### Finding the biaxial strain in the (110) plane at which Pb5Te2SeS2 (I4mm) reaches a target effective hole mass

The task is to tune the biaxial strain in the (110) plane for Pb5Te2SeS2 (I4mm) until its effective hole mass is 0.311 mₑ, give or take 0.003 mₑ. Each run is an r2SCAN calculation in VASP. The available settings are 0, +0.8, +1.6 and +2.4 %. No other values can be run.

Starting at 0 % gives 0.303 mₑ. As the first run was made at an end of the range and fell short, there is just one direction left to explore. Trying +1.6 % gives 0.344 mₑ. The runs at 0 % and +1.6 % lie on opposite sides of the target. A setting between them, +0.8 %, gives 0.316 mₑ. The search ends without a match. The target of 0.311 mₑ falls between the results for 0 % and +0.8 %. These are neighbouring settings, but both miss the tolerance. We report +0.8 %, which gives 0.316 mₑ. Linear interpolation puts the target near +0.49 %.